Finding the strain along [001] under uniaxial stress that gives PbTiO3 (P4mm) the wanted minimum direct gap

The aim is to locate the strain along [001] under uniaxial stress for which PbTiO3 (P4mm) has a minimum direct gap of 2.864 eV, accurate to 0.009 eV, and VASP calculations at the LAK level serve this purpose. The crystal structures used here had previously been relaxed with PBEsol. Because runs can be performed only at -1, -0.5, 0, +0.5 and +1 %, the discussion that follows is confined to these settings.

Starting at 0 %, one obtains 2.825 eV. Being too low, the value calls for a second run to find the direction, and at +0.5 % this yields 2.870 eV. This value is within the tolerance of the target, so no further runs were needed, and the search was complete after two runs.